For Sr4ZrTi3O12 (Pmmm), a mean nearest-neighbour distance of 2.102 Å is wanted, within 0.001 Å. The pressure that gives it is found from PET-MAD-S 1.6 calculations in UPET. Runs are possible only at 0, 2, 4 and 6 GPa.

A first run at 0 GPa gives 2.109 Å. The present value is too high. The side to search is set by a known relation: pressure usually brings the atoms closer together. Accordingly 4 GPa is used. It yields 2.095 Å.

The target is placed at about 2.0 GPa by a straight line through the last two runs. The run at 2 GPa, the nearest setting, gives 2.102 Å. This lies within the tolerance of the target. The search is finished after three runs.

All runs described above are listed below in the order in which they were made.

```
pressure (GPa)	mean nearest-neighbour distance (Å)
0	2.109
4	2.095
2	2.102
```